Calculations with SOGGA, carried out in VASP, are used to find the biaxial strain in the (10-10) plane that brings the minimum optical phonon frequency of SrGaSiH (P3m1) to 128.3 cm⁻¹, within 1.0 cm⁻¹. Calculations are available only at the following settings: -2.4, -1.2, 0, +1.2 and +2.4 %.

At +2.4 %, the starting point, the result is 125.1 cm⁻¹. Too low a value at the very first setting, which lies at one end of the range, leaves settings on one side only. Of these, +1.2 % is tried next and gives 130.3 cm⁻¹. Between +1.2 % and +2.4 %, which are neighbours among the available settings, the result passes through 128.3 cm⁻¹, yet neither run lands within the tolerance. The search ends with +1.2 % as the closest, at 130.3 cm⁻¹. Interpolating linearly gives about +1.7 %.